## Matching a wanted maximum zone-centre phonon frequency without LO shift among crystals that contain aluminium

The task: find, among 10 crystals that contain aluminium, a crystal whose maximum zone-centre phonon frequency without LO shift comes within 10.00 cm⁻¹ of 352.29 cm⁻¹. UPET computes one candidate after the other with PET-OMat-S. The table below shows the volume per atom of every candidate, taken from earlier calculations.

```
candidate   structure  volume per atom (Å³)
Y4Sc3AlN8        P2/m                 12.77
AlIn2AsP2        P3m1                 25.43
TiTa8AlC6       P-6m2                 13.07
TiTaAl2C4        C2/m                 10.32
ScAl2InN4       P-42m                 12.84
Al6CoCu2        P-3m1                 15.76
Al3PtRu2       P4/mmm                 13.85
AlPtW6           Pm-3                 15.87
MgAl4As4Se        R3m                 24.18
Al7As6P           R3m                 23.15
```

Earlier data on crystals that contain aluminium suggest that the volume per atom and the maximum zone-centre phonon frequency without LO shift move apart: a larger volume per atom mostly comes with a lower maximum zone-centre phonon frequency without LO shift. The choice of candidates follows this.

1. Al6CoCu2 goes first, with a maximum zone-centre phonon frequency without LO shift of 315.61 cm⁻¹.
2. Since the value lies below the target, we choose TiTa8AlC6 for its smaller volume per atom, 13.07 Å³. Its result is 688.23 cm⁻¹.
3. Since the value lies above the target, we choose Al3PtRu2 for its larger volume per atom, 13.85 Å³. Its result is 352.33 cm⁻¹.

The result meets the target of 352.29 cm⁻¹, so this crystal is the answer.